The goal is a Young's modulus of 305.8 GPa, with a tolerance of 10.0 GPa. We go through 10 crystals of space group Cm that contain carbon one at a time and calculate the Young's modulus with MACE-MPA-0 in MACE. The following table lists the volume per atom for each candidate, taken from earlier calculations.

| candidate | volume per atom (Å³) |
|---|---|
| Ta5NbC3 | 13.943 |
| Si4Sn5C3 | 19.887 |
| Hf2Ta3CrC6 | 11.216 |
| Si3Sn2C5 | 12.609 |
| Zr2Hf4CN5 | 11.935 |
| Nb4CN3 | 11.086 |
| Ta3W3C5 | 11.620 |
| Hf2Ta3MoC6 | 11.484 |
| Si4Ge5C3 | 15.901 |
| HfTiSi8C10 | 11.303 |

Earlier results for crystals of space group Cm that contain carbon show that those with a larger volume per atom mostly have a lower Young's modulus. This guides the choice of the next candidate. For the first candidate, Si4Sn5C3, the calculation yields a Young's modulus of 66.0 GPa. The result lies below the target. We move to a smaller volume per atom and take Ta5NbC3 (13.943 Å³), which yields 299.7 GPa. This crystal matches the target of 305.8 GPa, so no further candidate is needed.